Dependence of the volume per atom of GdBi2ClO4 (P4/mmm) on the biaxial strain in the (001) plane

At what biaxial strain in the (001) plane does the volume per atom of GdBi2ClO4 (P4/mmm) come to 16.185 Å³, within 0.030 Å³? To find out, calculations were run with PBEsol in the unnamed plane-wave code. Calculations are available only at the settings -3, -2, -1 and 0 %.

Starting at −1 %, the calculation produces 16.382 Å³. It is established that stretching a crystal usually gives it more volume. Since the value so far is too high, the search moved to −3 %, where the calculation gave 15.978 Å³. A straight line through the last two runs reaches the target at about −2.0 %. The nearest available setting is −2 %, which gives 16.177 Å³. This is close enough to the target of 16.185 Å³, and the search stops.